Using r2SCAN in the unnamed code, we determine at which pressure the maximum zone-centre phonon frequency without LO shift of ZnSe (zinc blende) comes to 204.57 cm⁻¹, within 0.50 cm⁻¹. Keep in mind that runs exist only for 0, 0.5, 1 and 2 GPa, so the answer must be one of these settings.

Run one is made at 1 GPa. It gives 209.66 cm⁻¹. Too high so far. A second point is needed to see the direction, and the run at 0.5 GPa gives 207.03 cm⁻¹. A linear estimate from the last two results puts the target near 0.03 GPa. We run the closest available setting, 0 GPa, and obtain 204.36 cm⁻¹. This meets the target within the tolerance, and the search stops after three runs.